Here we have 10 crystals that contain tellurium, and we want the one whose minimum direct gap is 0.5 eV, within 0.1 eV. We'll compute minimum direct gap candidate by candidate with r2SCAN in GPAW 26.7.0. The structures themselves were relaxed beforehand with PBE. The table below gives the mean atomic mass for all candidates, known in advance.

```
candidate  structure  mean atomic mass (u)
ScBiTeO2        I4mm                 82.71
GaInTeS           Pm                 86.05
Mg3TeSeS        P3m1                 51.92
Li3PTe4        I-42m                 70.27
Zn6Te5S           Cm                 88.53
SnPbTeS          R3m                121.39
MgTe        wurtzite                 75.95
V3GeTe5Se       Fmm2                 94.24
CdPbTeSe        P3m1                131.55
Mg6TeSe4S       P3m1                 51.78
```

For crystals that contain tellurium, a higher mean atomic mass has mostly gone with a smaller minimum direct gap in earlier results, so that's a useful guide here. The first candidate is GaInTeS, which gives 1.4 eV. Since the result is above the target, we pick SnPbTeS with its higher mean atomic mass of 121.39 u. That gives 0.5 eV. So the search stops here: this crystal is the one, found after two runs.